Which of 12 crystals that contain aluminium has an elastic constant C44 of 37.3 GPa, within 4.0 GPa? The elastic constant C44 is calculated with PET-MAD-S 1.6 in UPET 0.3.1, one candidate at a time. From earlier calculations, the candidates have the following values of volume per atom.

```
candidate             volume per atom (Å³)
Al4CuRh (I422)                        15.1
AlInP2 (P3m1)                         23.0
AlInAg2Te4 (I-4)                      32.3
ScAlIn4As5N (P3m1)                    25.1
Al4AsP3 (R3m)                         21.1
Al2GaBSb4 (P3m1)                      26.4
AlSbPN (R3m)                          18.7
Al2Ga2B3As7 (I-4m2)                   18.7
TiAlMo2C2 (P6_3/mmc)                  12.2
AlIn2Sb2As (I-4m2)                    30.9
Al5Mo (P6_322)                        15.1
Ti3Ta3Al2C4 (P-3m1)                   12.9
```

The choice is guided by earlier results for crystals that contain aluminium: in these, a larger volume per atom mostly accompanies a lower elastic constant C44.

For the first candidate, TiAlMo2C2, the elastic constant C44 is found to be 129.0 GPa.

As the value is above the target, Al2GaBSb4 is tried next, having a larger volume per atom (26.4 Å³). It yields 28.7 GPa.

Drawing a straight line through the two latest results gives a volume per atom of about 25.2 Å³. ScAlIn4As5N, with 25.1 Å³, is closest among those left and yields 5.7 GPa.

The result for ScAlIn4As5N does not follow the rule of thumb and lies further from the target. Factors other than the volume per atom must matter, so the search is continued. Since the result is too low, Al4AsP3 is chosen next for its smaller volume per atom of 21.1 Å³. The result is 40.0 GPa.

This matches the target of 37.3 GPa within the tolerance, so the search is complete.